# Matching a required uniaxial stress of CuCSN (R3m) through the strain along [11-20] under uniaxial stress

I wanted to know at which strain along [11-20] under uniaxial stress the uniaxial stress of CuCSN (R3m) would come to -0.5 GPa, within 0.1 GPa. This was worked out with MACE-MPA-0 calculations in MACE. Calculations could be done only for the settings -1.6, -0.8, +0.8 and +1.6 %, and no values between or beyond these were available.

The search began at +1.6 %, with a result of 0.4 GPa.

At this point the value was too high. From physics, more stretching needs more tensile stress. Following this, -0.8 % was run next and gave -0.2 GPa.

From a straight line through the two most recent runs, the target lay at about -2.00 %. The next run was made at -1.6 %, the nearest available setting, and gave -0.5 GPa.

As this was close enough to -0.5 GPa, the search was finished.